Among 16 films with (11-20) faces, the crystal with an electron affinity of 4.051 eV, within 0.100 eV, was searched for by calculating candidates individually with HSE06@PBE in GPAW 26.7.0. The crystal structures used in these calculations had previously been relaxed with PBEsol.

Prior calculations have established the band gap of all the candidates, and we summarise them as follows.

| candidate | crystal structure | film | band gap (eV) |
|---|---|---|---|
| Pb2TeS(11-20) | P3m1 | 8.6 Å | 1.02 |
| CaHfO2F2(11-20) | R3m | 7.4 Å | 5.77 |
| GaAlN2(11-20) | R3m | 7.8 Å | 3.20 |
| Cd2PI(11-20) | P3m1 | 6.5 Å | 2.28 |
| GaAlAs2(11-20) | R3m | 6.0 Å | 0.82 |
| Al2GaP3(11-20) | P3m1 | 9.7 Å | 1.67 |
| Zn5Si5Se2C5S3(11-20) | – | 8 Å, Se at the surface | 1.70 |
| AlIn3P4(11-20) | P3m1 | 10.2 Å | 2.17 |
| GaInO3(11-20) | R3c | 10.5 Å | 2.99 |
| AlGaIn2O6(11-20) | R-3 | 10.5 Å | 3.01 |
| BeO(11-20) | wurtzite | 10.8 Å | 7.65 |
| BaCaS2(11-20) | R-3m | 8.5 Å | 3.23 |
| AlN(11-20) | P6_3/mmc | 6.6 Å | 3.22 |
| ZrSiC2(11-20) | P6_3mc | 8.4 Å | 0.83 |
| MgCdSe2(11-20) | P3m1 | 6.4 Å | 3.02 |
| KMgAs(11-20) | P6_3mc | 4.5 Å | 1.60 |

The selection relied on a trend seen in earlier results for films with (11-20) faces, in which a larger band gap usually accompanies a smaller electron affinity.

1. AlGaIn2O6(11-20) was calculated first, with an electron affinity of 4.872 eV.
2. To lower the value, a candidate with a larger band gap was selected. BaCaS2(11-20), with 3.23 eV, gave 1.579 eV.
3. To raise the value, a candidate with a smaller band gap was selected. MgCdSe2(11-20), with 3.02 eV, gave 3.485 eV.

The search was therefore concluded without a match. The results, taken together with the guiding rule, place the band gap of the sought crystal between 3.01 eV and 3.02 eV, whereas no remaining candidate lies in that interval. Of the crystals examined, MgCdSe2(11-20) came nearest, with 3.485 eV.